Task: find which of 10 crystals of three elements had a formation energy of −0.2646 eV/atom, within 0.0600 eV/atom. The formation energy was calculated with r2SCAN in VASP 6.6.1, one candidate at a time.

The table below records the mean nearest-neighbour distance of the candidates, taken from earlier calculations.

| candidate | structure | mean nearest-neighbour distance (Å) |
|---|---|---|
| MgHgTe2 | P3m1 | 2.81 |
| ZrZnO3 | I4/mcm | 2.10 |
| AgPSe | Pnma | 2.29 |
| Mo4SiGe7 | Pm | 2.58 |
| NiRuGe4 | R-3m | 2.47 |
| Co2NiSe4 | spinel | 2.31 |
| InNi2Au | F-43m | 2.67 |
| ZrNbN2 | R-3m | 2.24 |
| Pt6SiSn2 | P-6 | 2.52 |
| Al6PN5 | P3m1 | 1.93 |

The next candidate was chosen using earlier results for crystals of three elements, in which a larger mean nearest-neighbour distance mostly came with a higher formation energy.

1. The first crystal calculated was InNi2Au, with a result of 0.0326 eV/atom.
2. Too high, so a crystal with a smaller mean nearest-neighbour distance was taken next: Mo4SiGe7 (mean nearest-neighbour distance 2.58 Å). It gave −0.1815 eV/atom.
3. The last two results, joined by a straight line, placed the target near a mean nearest-neighbour distance of 2.55 Å. The nearest candidate left, Pt6SiSn2 at 2.52 Å, was run next and gave −0.4209 eV/atom.

The search ended without a match. The results so far and the rule guiding the search indicated that the wanted crystal should have a mean nearest-neighbour distance between 2.52 Å and 2.58 Å, but none of the untried candidates fell in that range. The closest result was that of Mo4SiGe7, at −0.1815 eV/atom.